The question now is at which biaxial strain in the (0001) plane the density of AlInP2 (R3m) reaches 3.70 g/cm³, to within 0.01 g/cm³. I answer it with GFN1-xTB calculations in tblite. For this question I work with the settings -4.5, -3, -1.5 and 0 % only, because those are the ones at which a run can be done.

My first calculation is at −1.5 %. It gives 3.63 g/cm³.

The current result is too low. I use the fact that stretching a crystal usually lowers its density, so −4.5 % is the natural next step. It gives 3.77 g/cm³.

A linear estimate based on the last two runs points to about −3.0 %. At −3 %, the nearest available setting, the result is 3.70 g/cm³.

The result lies within the tolerance of the target, so I am done after three runs.

The table below lists all the runs I have just described, in the order in which I made them.

| strain (%) | density (g/cm³) |
|---|---|
| −1.5 | 3.63 |
| −4.5 | 3.77 |
| −3 | 3.70 |